Calculations with PBE, performed with SIESTA, are used to establish at which thickness of a film with (110) faces the net spin moment per atom of AlFe (CsCl type) comes to 0.715 μB within 0.020 μB. The settings open to calculation are restricted to 4, 6, 8 and 10.1 Å.

A value of 1.140 μB results from the first run, at 4 Å. The first run was made at the outermost setting available, and the value it gave lies above the target. Only settings on one side therefore remain, and the next run is made at 8 Å, which gives 0.755 μB. Although the value moved towards the target, it did not reach it. The setting is therefore taken further, to 10.1 Å, which gives 0.708 μB. Since this falls within the tolerance, the search is complete, three runs having been made.